**Progress report: searching crystals that contain tellurium for a given mean nearest-neighbour distance**

This search covers 11 crystals that contain tellurium. The target is a mean nearest-neighbour distance of 2.71 Å, with a tolerance of 0.02 Å, and I calculate the candidates singly with PBE+D4 in CP2K. The following table lists the known mean atomic mass for each candidate.

| candidate | structure | mean atomic mass (u) |
|---|---|---|
| Hg4TeSe3 | P-43m | 145.9 |
| GaInTe2 | P6_3mc | 109.9 |
| Ga4TeSeS2 | R3m | 68.7 |
| Al4TeSe2S | P3m1 | 53.2 |
| AlGa2Tl3TeSe5 | Cm | 108.5 |
| Bi2TeO2 | I4/mmm | 115.5 |
| MgTe | rock salt | 76.0 |
| Sb2Te2Se | R3m | 115.5 |
| BiTe | P-3m1 | 168.3 |
| Zn4Te3O | P-43m | 82.5 |
| Zn2TeSe | P-4m2 | 84.3 |

For crystals that contain tellurium, the mean nearest-neighbour distance is mostly larger where the mean atomic mass is higher, according to earlier results. This guided my choice.

1. Starting with Ga4TeSeS2, I get 2.44 Å for the mean nearest-neighbour distance.
2. Since the result is too low, I moved to GaInTe2, whose mean atomic mass is higher at 109.9 u. The result is 2.70 Å.

This crystal meets the target of 2.71 Å, and I stopped the search here.